The aim is to find the pressure at which the density of BaMg2Sb2 (P-3m1) reaches 4.821 g/cm³, within 0.020 g/cm³. Calculations with PBEsol in VASP 6.6.1 are used to answer this. Calculations are available only at the settings 0, 1.5, 3 and 4.5 GPa.

The first run, at 0 GPa, gives 4.506 g/cm³. It is established that pressure raises the density. Since the value so far is too low, the search moved to 1.5 GPa, where the calculation gave 4.668 g/cm³.

A straight line fitted to the previous two runs crosses the target at about 2.9 GPa. The next calculation uses the closest available setting, 3 GPa, and yields 4.814 g/cm³. This meets the target of 4.821 g/cm³ within the tolerance, and the search concludes after three runs.